## Screening crystals that contain cadmium for a wanted maximum zone-centre phonon frequency without LO shift

Question: which of 13 crystals that contain cadmium has a maximum zone-centre phonon frequency without LO shift of 202 cm⁻¹, within 30 cm⁻¹? The maximum zone-centre phonon frequency without LO shift is calculated for one candidate at a time, with LDA in Quantum ESPRESSO 7.5. From previous calculations, the volume per atom of each candidate is listed below.

| candidate | volume per atom (Å³) |
|---|---|
| CdS (wurtzite) | 23.982 |
| ZnCdTe2 (R3m) | 30.002 |
| CdCN2 (R-3m) | 12.591 |
| Cd2SeS (P4/mmm) | 20.420 |
| CdZnS2 (P-4m2) | 21.096 |
| MgCdTe2 (P4/mmm) | 25.727 |
| BeCd2Te2Se (P3m1) | 27.451 |
| CdAg (Fd-3m) | 17.393 |
| CdO (wurtzite) | 15.514 |
| Ti3CdC (Pm-3m) | 14.283 |
| ZnCd3S4 (P-43m) | 22.512 |
| Li2CdPd (Heusler) | 13.746 |
| Na2CdSe2O6 (R-3m) | 13.940 |

Guide for the choice: in earlier results for crystals that contain cadmium, a larger volume per atom mostly comes with a lower maximum zone-centre phonon frequency without LO shift. For CdCN2, taken first, the maximum zone-centre phonon frequency without LO shift is 2082 cm⁻¹. Since the value is too high, a crystal with a larger volume per atom is chosen next. This is ZnCdTe2, with 30.002 Å³, and it gives 185 cm⁻¹. This crystal fits the target, and the search ends after two runs.